# A crystal with a chosen maximum zone-centre phonon frequency without LO shift from among crystals of three elements

We seek, among 12 crystals of three elements, a crystal with a maximum zone-centre phonon frequency without LO shift of 832.9 cm⁻¹ to within 30.0 cm⁻¹. Each candidate is calculated in turn with r2SCAN+D4, using the unnamed code. For guidance we have the mean atomic mass of each candidate, which is known in advance and given in the following table.

| candidate | structure | mean atomic mass (u) |
|---|---|---|
| Zn4SeS3 | P3m1 | 55 |
| Ga2AsP | P3m1 | 61 |
| Cd2SeS | P4/mmm | 84 |
| LiH2N | I-4 | 6 |
| In2SeS | P-6m2 | 85 |
| InAgSe2 | I-42d | 95 |
| GaAlSb2 | Pmn2_1 | 85 |
| Mg2SiO4 | spinel | 20 |
| LiAlSe2 | I-42d | 48 |
| SrMg2O3 | Immm | 31 |
| AlGaO3 | R-3 | 29 |
| InCuSe2 | I-42d | 84 |

Earlier results for crystals of three elements show that those with a higher mean atomic mass mostly have a lower maximum zone-centre phonon frequency without LO shift. This guides the choice among the candidates. For the first candidate, LiAlSe2, the maximum zone-centre phonon frequency without LO shift is found to be 387.2 cm⁻¹. Being too low, this points towards a lower mean atomic mass. The candidate SrMg2O3, with a mean atomic mass of 31 u, gives 569.9 cm⁻¹. A linear estimate through the last two points gives a mean atomic mass of about 7 u for the target. The remaining candidate closest to this is LiH2N, with 6 u, and the calculation gives 3510.6 cm⁻¹. On a linear estimate from the last two results, the target corresponds to a mean atomic mass of roughly 29 u. The closest remaining candidate is AlGaO3, at 29 u, which yields 738.4 cm⁻¹. The last two results, read as a straight line, place the target at a mean atomic mass of about 28 u. This points to Mg2SiO4, the nearest of the remaining candidates at 20 u, which gives 838.2 cm⁻¹. That agrees with 832.9 cm⁻¹ within the tolerance, so this crystal is the one we were looking for.